The aim of this search is to find the strain along [100] under uniaxial stress at which the minimum direct gap of ScNbO4 (Cmmm) reaches 3.74 eV, within 0.01 eV. Each setting is checked by a calculation with G0W0@r2SCAN in VASP. These calculations start from structures relaxed in a preceding step with PBEsol. No runs can be made between the listed settings, which are -1.6, -0.8, 0, +0.8 and +1.6 %.

At 0 %, the starting point, the result is 3.71 eV.

The value lies below the target. Since one run alone does not reveal the direction, a second run is made at −1.6 %, which gives 3.77 eV.

The linear estimate from the last two runs is about −0.80 %. Taking the nearest available setting, −0.8 %, the calculation gives 3.74 eV.

With this, the target of 3.74 eV is met within the tolerance, and no further runs are needed.